## Sommerfeld coefficient of VMo3S8 (P-6m2) as a function of pressure

For VMo3S8 (P-6m2), we look for the pressure that brings the Sommerfeld coefficient to 0.924 mJ/(K²·mol of atoms), to within 0.005 mJ/(K²·mol of atoms), using PBEsol+DMFT calculations in w2dynamics. The geometries come from an earlier relaxation with rev-vdW-DF2. The DMFT results are for the paramagnetic state at 600 K. Runs can be done only at 0, 1.5, 3 and 4.5 GPa, and at no other settings.

The first run, at 0 GPa, gives 0.996 mJ/(K²·mol of atoms).

Run one used an extreme setting, and its value was too high. That leaves settings on one side only, and 1.5 GPa comes next, giving 0.950 mJ/(K²·mol of atoms).

The last two runs, joined by a straight line, suggest about 2.3 GPa. At 3 GPa, the nearest setting on offer, the result is 0.921 mJ/(K²·mol of atoms).

This is close enough to 0.924 mJ/(K²·mol of atoms), and the search ends.